This entry searches 10 crystals of space group P1 for one whose estimated Vickers hardness is 4.8 GPa to within 0.6 GPa. Candidates are calculated one after another with PET-MAD-S 1.6+D3(BJ), using UPET. For each candidate the bulk modulus is already known from earlier calculations, and these values are collected in the following table.

```
candidate      bulk modulus (GPa)
AlGa3In2AsP5                   74
Ga6In6Sb9AsP2                  51
Al10GaBN12                    210
AlGa3In2As3P3                  69
Ga6In6Sb9As2P                  50
Ga2In2Sb2AsP                   56
Al4GaInN6                     194
Al3GaB2N6                     251
Al2Ga3InN6                    190
AlGa3In2As5P                   65
```

Among crystals of space group P1, a higher bulk modulus has generally gone together with a higher estimated Vickers hardness in earlier results, which helps to decide which candidate to try.

Starting with Al3GaB2N6, the calculation gives 24.5 GPa. Since the result lies above the target, the next candidate should have a lower bulk modulus. The crystal Ga6In6Sb9As2P, with 50 GPa, gives 4.0 GPa. Following a straight line through the last two results, the target should lie at a bulk modulus of about 58 GPa. The nearest candidate still available is Ga2In2Sb2AsP, with 56 GPa, and it gives 4.5 GPa. With this the result falls inside the tolerance, which identifies the crystal that was looked for.